## Locating a target shear modulus among crystals of space group P1

The question is which of 10 crystals of space group P1 has a shear modulus of 107.38 GPa, within 4.00 GPa. The shear modulus is calculated with PET-MAD-S 1.6+D3(BJ) in UPET 0.3.1, one candidate at a time.

Earlier calculations supply the mean nearest-neighbour distance of the candidates, which the table below collects.

```
candidate      mean nearest-neighbour distance (Å)
MgZn3Si2Ge2N8                                 1.84
ScAl3B2N6                                     1.70
AlGa6InAs4P4                                  2.39
ZrHfBr7Cl                                     2.52
GeSnTe3S                                      2.45
HfTiBr5Cl3                                    2.41
MgZnSiGeN4                                    1.84
AlGa4Sb3AsP                                   2.49
ZrSn3Se3S5                                    2.59
HfTiBrCl7                                     2.33
```

For crystals of space group P1, earlier results show that a larger mean nearest-neighbour distance mostly goes with a lower shear modulus, and this guides the choice. The calculation for HfTiBrCl7, taken first, yields 7.13 GPa. The result is too low, which points to a smaller mean nearest-neighbour distance. The next candidate is therefore ScAl3B2N6, with a mean nearest-neighbour distance of 1.70 Å, and it gives 133.44 GPa. Since the result is too high, MgZn3Si2Ge2N8 is taken next, with its larger mean nearest-neighbour distance of 1.84 Å. It gives 109.96 GPa. This is the crystal in question, and no further candidates need be examined.